Target: a minimum optical phonon frequency of 130 cm⁻¹, within 4 cm⁻¹. The candidates are 13 crystals of space group P3m1. We run PBE calculations in the unnamed plane-wave code, one crystal after another.

Earlier calculations cover the bulk modulus of each candidate. The values are collected in this table.

| candidate | bulk modulus (GPa) |
|---|---|
| NaCuCl2 | 27.22 |
| Y2GaN3 | 114.96 |
| Ge2Pb3C | 41.62 |
| ScAl3Ga2N6 | 173.58 |
| Mg4SiSn3N8 | 121.05 |
| MgSnN2 | 113.17 |
| Ca2CdHgS4 | 43.29 |
| Al2BiAs | 49.20 |
| Al3NiPt | 140.39 |
| GaIn2Sb2As | 42.27 |
| Mg3TeS2 | 45.38 |
| Mg2Cd2TeSe3 | 41.38 |
| NbMo3C2N2 | 329.64 |

Among crystals of space group P3m1, a higher bulk modulus mostly goes with a higher minimum optical phonon frequency. This comes from earlier results. It helps us pick the next candidate.

Candidate 1 is Mg2Cd2TeSe3. It gives 29 cm⁻¹. Below target. The next choice is ScAl3Ga2N6, with a higher bulk modulus of 173.58 GPa. Its result is 75 cm⁻¹. Since the value is too low, we look for a higher bulk modulus. NbMo3C2N2 has 329.64 GPa. It gives 133 cm⁻¹. This crystal meets the target of 130 cm⁻¹ within the tolerance. We stop here, after three runs.